# Screening of crystals of space group P6_3/mmc that contain carbon for a given Debye temperature

We looked for a Debye temperature of 377.76 K, within 20.00 K, among 10 crystals of space group P6_3/mmc that contain carbon. One candidate at a time was calculated with r2SCAN in the unnamed code.

The following table reports, for each candidate, the mean nearest-neighbour distance obtained in earlier calculations.

```
candidate,mean nearest-neighbour distance (Å)
Ta4SiC3,2.2625
Hf3AlC2,2.3804
Ti3SiC2,2.2057
Zr2SnC,2.5114
Zr2HfC,2.5434
Zr2AlC,2.4863
Nb3AlC2,2.3059
V4SiC3,2.1005
Ti3AlC2,2.2297
Al2GeC,2.2418
```

For crystals of space group P6_3/mmc that contain carbon, earlier results indicate that the Debye temperature is mostly lower where the mean nearest-neighbour distance is larger. The choice of candidates follows this trend. Zr2AlC was calculated first and gave a Debye temperature of 547.84 K. The value was too high. The next candidate, Zr2HfC, has a larger mean nearest-neighbour distance of 2.5434 Å, and it gave 386.47 K. It is therefore the crystal that was looked for. The search required two runs.